The question is at which shear strain between [0001] and [11-20] the mean nearest-neighbour distance of GaIn3O6 (R3) reaches 2.0630 Å, within 0.0004 Å. It is answered by calculations with SevenNet-0+D3(BJ) in SevenNet. At settings other than 0, +1.2, +2.4 and +3.6 %, no runs could be done.

A first run is made at +2.4 %. It gives 2.0600 Å. Being too low, the result calls for a change of setting whose direction is not yet known. The run at +3.6 % gives 2.0565 Å.

A linear estimate from the last two results places the target near +1.4 %. The run is made at +1.2 %, the closest available setting, and yields 2.0631 Å. With this value the tolerance is met, and the search is complete.